### Biaxial strain in its plane as a control on the mean nearest-neighbour distance of TiSnSe4 (single layer)

Calculations with PBEsol in the unnamed code are used to determine the biaxial strain in its plane at which TiSnSe4 (single layer) has a mean nearest-neighbour distance of 2.5926 Å, to within 0.0010 Å. No settings other than -1.5, -0.75, 0, +0.75 and +1.5 % were considered in the runs.

We begin at 0 %, where the calculation yields 2.5814 Å. The current value is too low, and the physics offers a clear guide here: stretching a crystal usually moves its atoms apart. Following this, the search turns to +0.75 %, where the value is 2.5867 Å. A straight line through the last two runs reaches the target at about +1.58 %. The nearest available setting is +1.5 %, which gives 2.5924 Å. The value falls within the tolerance, and the search stops here, having used three runs.